The question is at which thickness of a film with (110) faces the ionisation energy of ZnBeSe2 (I-42d) reaches 5.87 eV, within 0.01 eV. Calculations with PBEsol+D3(BJ) in GPAW are used to answer it. All calculations start from geometries relaxed with PBE. Calculations could be carried out only at the following settings: 3.9, 5.8, 7.8 and 9.7 Å.

Starting at 7.8 Å, the calculation yielded 5.94 eV. The value exceeds the target, and one run alone does not indicate the direction. A second run at 9.7 Å gave 5.87 eV. The target is thus met within the tolerance, and the search concludes.